## The volume per atom of LiZnN (half-Heusler) as a function of pressure

The question for LiZnN (half-Heusler) is which pressure puts its volume per atom at 9.17 Å³, allowing 0.04 Å³ either way. We find out with PBEsol calculations in Quantum ESPRESSO 7.5. Calculations were possible only at 0, 5, 10 and 15 GPa.

Starting with 10 GPa, we get 8.89 Å³. The value so far is too low. Since pressure lowers the volume per atom, the next setting should lie on the side that corrects this, so we try 5 GPa, which gives 9.18 Å³. Since the result now agrees with the target within the tolerance, no further runs are needed. From interpolation between the runs, exactly 9.17 Å³ corresponds to roughly 5.17 GPa.